One of 11 crystals that contain phosphorus is to be identified whose minimum direct gap comes to 1.239 eV, within 0.050 eV. The candidates are calculated in turn with r2SCAN+D3(BJ) in GPAW 26.7.0. The geometries on which these values rest were obtained by relaxation with PBEsol. The mean atomic mass of each candidate is already known and is listed in the following table.

| candidate | structure | mean atomic mass (u) |
|---|---|---|
| AlGaInP3 | P3m1 | 50.74 |
| GaBP2 | P-4m2 | 35.62 |
| GaInAsP | Pmn2_1 | 72.61 |
| Ga4SbAsP2 | Pmm2 | 67.19 |
| Ga3As2P | P6_3mc | 65.00 |
| Ga5Sb4P | I-4 | 86.66 |
| Ga8AsP7 | R3 | 53.10 |
| AlGa5P6 | P3m1 | 46.79 |
| BP | zinc blende | 20.89 |
| ZnGeP2 | I-42d | 49.99 |
| MgZnPI | P3m1 | 61.89 |

Within crystals that contain phosphorus, those with a higher mean atomic mass have in earlier results mostly shown a smaller minimum direct gap. The next candidate is chosen with this in mind.

1. The first candidate is AlGa5P6, whose minimum direct gap comes out as 2.191 eV.
2. Too high a result calls for a higher mean atomic mass. The candidate Ga4SbAsP2, at 67.19 u, gives 0.833 eV.
3. Joining the two most recent results by a straight line indicates a mean atomic mass of about 61.09 u. Among those left, MgZnPI (61.89 u) lies nearest and gives 1.320 eV.
4. A straight line through the last two results places the target at a mean atomic mass of about 62.77 u. Of the remaining candidates, Ga3As2P comes nearest (65.00 u), and it gives 1.211 eV.

The crystal thus meets the target of 1.239 eV, and no further candidate is examined.